For 9 films with (11-20) faces, the ionisation energy is computed candidate by candidate with r2SCAN+D3(BJ) in VASP 6.6.1 until one reaches 6.60 eV within 0.05 eV. Geometries were taken from a preceding PBE relaxation.

Earlier calculations give the band gap of each candidate:

```
candidate         crystal structure                   film  band gap (eV)
CdHgSeS(11-20)                    –  9 Å, S at the surface           1.42
Li3As(11-20)                 P6/mmm                  6.8 Å           0.93
AlGaInAs3(11-20)               P3m1                  8.3 Å           1.48
CdS(11-20)                NiAs type                  3.8 Å           2.39
AlIn2AsP2(11-20)               P3m1                  6.2 Å           0.91
MgO(11-20)                 P6_3/mmc                  8.8 Å           3.60
Al4SbAsP2(11-20)                R3m                  6.1 Å           0.29
Mg2SeS(11-20)                  P3m1                 10.4 Å           3.64
Al2Ga3P5(11-20)                 R3m                  3.9 Å           2.34
```

Among films with (11-20) faces, previous calculations indicate that those with a larger band gap mostly have a higher ionisation energy, which is used to select the next candidate.

The first candidate, Al2Ga3P5(11-20), gives an ionisation energy of 6.02 eV. The result is too low. Next is a crystal with a larger band gap: MgO(11-20), with 3.60 eV. It gives 5.54 eV. MgO(11-20) departs from the assumed trend, so factors other than band gap also contribute. The search continues. The next candidate, Mg2SeS(11-20), has a larger band gap, namely 3.64 eV, since the last result was too low. Its value is 6.61 eV. This crystal is therefore identified as the one sought, and no further candidates are examined.